Selection among crystals of two elements by volume per atom

Calculations with PBE+D3(BJ) in ABINIT are used to find, among 11 crystals of two elements, one with a volume per atom of 20.0 Å³ within 0.3 Å³. Each calculation treats a single candidate. The mean atomic mass of each candidate is already known and is listed in the following table.

| candidate | mean atomic mass (u) |
|---|---|
| TiRh (P4/mmm) | 75 |
| SnO (P4/nmm) | 67 |
| SnO2 (rutile) | 50 |
| NbRh (P4/mmm) | 98 |
| PtSn (NiAs type) | 157 |
| ZrB2 (P6/mmm) | 38 |
| TiAu (WC type) | 122 |
| TiSi2 (Cmcm) | 35 |
| NbTe (WC type) | 110 |
| SiP (CsCl type) | 30 |
| MoS2 (P-3m1) | 53 |

Earlier results for crystals of two elements show that those with a higher mean atomic mass mostly have a larger volume per atom. This guides the choice of the next candidate.

1. For TiRh, the first candidate, the calculation gives 14.5 Å³.
2. This is too low, so a crystal with a higher mean atomic mass is taken next: PtSn, with a mean atomic mass of 157 u. It gives 20.2 Å³.

This is the crystal that was looked for, and the search stops here.